Goal: find a crystal among 12 crystals that contain zirconium with a density of states near the Fermi level of 0.269 states/eV per atom ± 0.030 states/eV per atom. Each candidate gets its own WC run in Quantum ESPRESSO.

Here is the mean nearest-neighbour distance for each candidate, taken from earlier calculations.

| candidate | mean nearest-neighbour distance (Å) |
|---|---|
| ZrNbN2 (P-6m2) | 2.22 |
| ZrRu (CsCl type) | 2.80 |
| ZrW2 (cubic Laves) | 2.84 |
| Zr2Zn (I4/mmm) | 2.89 |
| ZrNbCN (P4/mmm) | 2.24 |
| Y3ZrN4 (Cmmm) | 2.35 |
| ZrMo2 (cubic Laves) | 2.82 |
| ZrHf (WC type) | 3.13 |
| LiZr (CsCl type) | 2.88 |
| ZrHfN2 (P-6m2) | 2.26 |
| ZrNbPb2O6 (P4/mmm) | 2.20 |
| ZrCo2Sn (Heusler) | 2.69 |

For crystals that contain zirconium, previous results show the density of states near the Fermi level is mostly higher where the mean nearest-neighbour distance is larger. We use this to pick the next candidate.

1. I started with ZrCo2Sn, which gives a density of states near the Fermi level of 0.305 states/eV per atom.
2. Too high. Going to a smaller mean nearest-neighbour distance, I picked ZrHfN2 (2.26 Å), which gives 0.261 states/eV per atom.

That matches the target of 0.269 states/eV per atom, and the search is done after two runs.